# Biaxial strain in the (010) plane as a means to set the density of states near the Fermi level of Ti2Nb3Mo3 (Pmm2)

At which biaxial strain in the (010) plane does the density of states near the Fermi level of Ti2Nb3Mo3 (Pmm2) come to 1.341 states/eV per atom, within 0.006 states/eV per atom? This is answered with PBE in VASP. The calculations cover only the settings -1.2, 0, +1.2 and +2.4 %.

The first run, at 0 %, gives 1.273 states/eV per atom.

This is below the target. A second run, at +1.2 %, is needed to find the direction. It gives 1.326 states/eV per atom.

This is closer, but still short of the target. The next run goes on to +2.4 %. It gives 1.340 states/eV per atom.

This meets the target of 1.341 states/eV per atom within the tolerance. The search is complete.